### A search for a wanted density among crystals of space group Pmmn

This search covers 9 crystals of space group Pmmn. The target density is 5.6 g/cm³, with a tolerance of 0.3 g/cm³. One candidate at a time is calculated with PET-MAD-S 1.6, using UPET.

The mean atomic mass of all candidates is already available. It is listed below.

| candidate | mean atomic mass (u) |
|---|---|
| Cd2TeS | 96.1 |
| NiSi | 43.4 |
| WSiGe | 94.9 |
| VPdPt | 117.5 |
| AlCu | 45.3 |
| Nb2O5 | 38.0 |
| Au3Pd | 174.3 |
| TiW | 115.9 |
| MgCu2O3 | 33.2 |

Within crystals of space group Pmmn, crystals with a higher mean atomic mass mostly show a higher density. This comes from earlier results. It guides which candidate we try. The search begins with TiW, which gives 11.7 g/cm³. This is above the target. A lower mean atomic mass should help. NiSi has a mean atomic mass of 43.4 u, and its result is 6.3 g/cm³. A linear estimate suggests a mean atomic mass of about 34.0 u. No remaining candidate is closer to this than MgCu2O3, at 33.2 u. The calculation gives 5.6 g/cm³. The result lies within the tolerance. So this is the crystal sought.